Targeting a given band gap within crystals of 5 elements

The search covers 10 crystals of 5 elements, looking for a band gap of 2.0 eV with a tolerance of 0.1 eV. Each candidate is calculated separately with PBE0@PBE in GPAW. The crystal structures had been relaxed beforehand with PBE+D3(BJ). Known values of mean atomic mass for the candidates are as follows.

\begin{tabular}{lrr}
\hline
candidate & structure & mean atomic mass (u) \\
\hline
AlGa2In3Se3S3 & Cm & 70 \\
Al2GaIn3Se4S2 & Cm & 71 \\
Bi2Sb2Te4SeS & Cm & 128 \\
Ga3In9TeSe6S5 & P31m & 84 \\
Al5GaIn6Se6S6 & P31m & 65 \\
Bi2Sb2Te2Se3S & Pm & 119 \\
Sb4TeSeS2I4 & Pm & 105 \\
Bi2Sb2TeSe4S & Pm & 114 \\
AlGa2In3Se4S2 & Cm & 74 \\
Al2GaIn3Se3S3 & Cm & 67 \\
\hline
\end{tabular}

The choice is guided by earlier results for crystals of 5 elements: in these, a higher mean atomic mass mostly comes with a smaller band gap.

1. First, Al5GaIn6Se6S6 is calculated, giving a band gap of 2.6 eV.
2. This is too high, so a crystal with a higher mean atomic mass is next: Ga3In9TeSe6S5, with 84 u. It gives 1.9 eV.

This is the crystal sought, and the search ends.